Finding a crystal with the wanted volume per atom among crystals of space group F-43m

The aim is to find, among 12 crystals of space group F-43m, one whose volume per atom is 39.39 Å³ to within 1.00 Å³. Each candidate is calculated in turn with PBE, using VASP.

For every candidate, the mean atomic mass is known in advance. Here they are:

<table>
<tr><th>candidate</th><th>mean atomic mass (u)</th></tr>
<tr><td>DyGaH4</td><td>39.38</td></tr>
<tr><td>KNbAl4</td><td>39.99</td></tr>
<tr><td>RuB4As</td><td>36.54</td></tr>
<tr><td>TaGa2</td><td>106.80</td></tr>
<tr><td>BaHf2O5</td><td>71.79</td></tr>
<tr><td>Ge5As</td><td>73.01</td></tr>
<tr><td>SrAl4Bi</td><td>67.42</td></tr>
<tr><td>Al4Pt</td><td>60.60</td></tr>
<tr><td>ZrHfGe4</td><td>93.37</td></tr>
<tr><td>Zr2NbTe4</td><td>112.25</td></tr>
<tr><td>PbS5</td><td>61.25</td></tr>
<tr><td>Hf4Br</td><td>158.77</td></tr>
</table>

Among crystals of space group F-43m, a higher mean atomic mass has mostly gone with a larger volume per atom in earlier results. We use that to guide the choice.

The first candidate is KNbAl4, and its volume per atom comes out as 19.09 Å³.

Too low a value calls for a higher mean atomic mass. The candidate Zr2NbTe4, with 112.25 u, is calculated next and gives 38.95 Å³.

With that, the crystal we were after is found, after two runs.